**The volume per atom of crystals of space group P4/mmm compared with a target value**

Among 8 crystals of space group P4/mmm, the question is which has a volume per atom of 44.20 Å³, within 0.60 Å³. To answer it, candidates are calculated in turn with PBE in VASP 6.6.1. The mean atomic mass of each candidate is already known and is listed in the table below.

```
candidate  mean atomic mass (u)
CaHfO                     78.19
Tl2F                     142.59
LiGaO4                    23.44
NaBe4                     11.81
MgBe2Te2O                 52.25
Ga2CdO3                   49.98
LaTlS2                   101.85
Ru                       101.07
```

Within crystals of space group P4/mmm, the volume per atom has mostly been larger where the mean atomic mass is higher, according to earlier results. This rule, limited to crystals of space group P4/mmm, steers the choice of candidates. The first calculation, for MgBe2Te2O, gives a volume per atom of 16.83 Å³. Since the result lies below the target, we turn to a crystal with a higher mean atomic mass. This is Tl2F, at 142.59 u, and it gives 43.92 Å³. This crystal is the one that was looked for, so the search ends here.